## Finding the biaxial strain in the (0001) plane that gives Si4SnC5 (R3m) a chosen strain normal to the plane

This section finds the biaxial strain in the (0001) plane at which Si4SnC5 (R3m) has a strain normal to the plane of 0.12 %, within 0.02 %. The runs use PBE in VASP. Values can be obtained at -1, -0.5, +0.5 and +1 %, but not in between.

The first run, at -1 %, gives 0.23 %. So far the value is too high. It is known that a crystal that is stretched in a plane usually gets thinner across it. The search therefore moves to +0.5 %, which gives -0.12 %. A straight line through the last two points crosses the target at about -0.53 %. The run at -0.5 %, the nearest setting, gives 0.11 %. This meets the target of 0.12 % within the tolerance. The search is complete.